Which of 12 crystals that contain sulfur has an effective electron mass of 0.248 mₑ, within 0.030 mₑ? We calculated the effective electron mass one candidate at a time with PBE+D3 in CP2K.

For each candidate the minimum direct gap is already known from earlier calculations:

```
candidate	structure	minimum direct gap (eV)
AlGaIn2S6	R3	1.016
Mg3Bi2S2Cl8	C2/m	1.957
Sn3SeS5	P3m1	1.025
Cd3Bi2S2Cl8	C2/m	2.651
SiS2	C2	2.241
Al2SeS	P-6m2	2.250
Hg3Bi2S2Cl8	C2/m	2.849
CdZnS2	P-4m2	1.400
ZnIn2S4	I-4	1.518
Sb2Te2S	R3m	0.414
NaTlSb2S4	C2/m	0.799
Cd2SeS	R3m	0.652
```

The choice is guided by earlier results for crystals that contain sulfur, in which a larger minimum direct gap mostly came with a larger effective electron mass.

The first candidate is Cd2SeS, whose effective electron mass comes out as 0.080 mₑ. The value is below the target, and the next candidate therefore has a larger minimum direct gap. For AlGaIn2S6, with 1.016 eV, the result is 0.098 mₑ. The result is under the target, so the next choice was ZnIn2S4, with its larger minimum direct gap of 1.518 eV. It gives 0.183 mₑ. Joining the last two results by a straight line suggests a minimum direct gap of roughly 1.902 eV. The closest remaining candidate is Mg3Bi2S2Cl8, at 1.957 eV, which yields 0.947 mₑ. Taken together, the results so far and the rule guiding the search place the wanted crystal at a minimum direct gap between 1.518 eV and 1.957 eV, but none of the remaining untried candidates falls in that range. The closest result was that of ZnIn2S4, at 0.183 mₑ, so the search ends here after four runs without a match.